## Finding a target lattice parameter a for SiO2 (rutile) by varying the share of Si replaced by Na

At which share of Si replaced by Na does the lattice parameter a of SiO2 (rutile) reach 4.180 Å, within 0.020 Å? We answer this with calculations using r2SCAN in the unnamed code. Runs are available at 0, 6.25, 12.5 and 25 % and at no other settings.

A first calculation at 6.25 % yields 4.226 Å. That is too high. With one run we cannot yet tell which way to go, so we try 25 % next and get 4.552 Å.

The last step took us further from the target, so we try 0 %, on the other side. It gives 4.185 Å. We are now close enough to the target of 4.180 Å, and the search is complete after three runs.